### Search over strain along [1-100] under uniaxial stress for a target density in ZrTi2CN2 (P3m1)

Using UPET with PET-OMat-S, we locate the strain along [1-100] under uniaxial stress at which ZrTi2CN2 (P3m1) reaches a density of 5.916 g/cm³ to within 0.006 g/cm³. The available settings are limited to -2, -1, 0, +1 and +2 %.

Our starting point is 0 %, with a result of 5.861 g/cm³. So far the result is too low. From physics, stretching a crystal usually lowers its density. This points to −1 %, and the run gives 5.890 g/cm³. The last two runs define a straight line that meets the target at about −1.9 %. We therefore calculate at −2 %, the nearest option, which gives 5.920 g/cm³. The search ends at −2 %, which gives 5.920 g/cm³ and thus meets the target.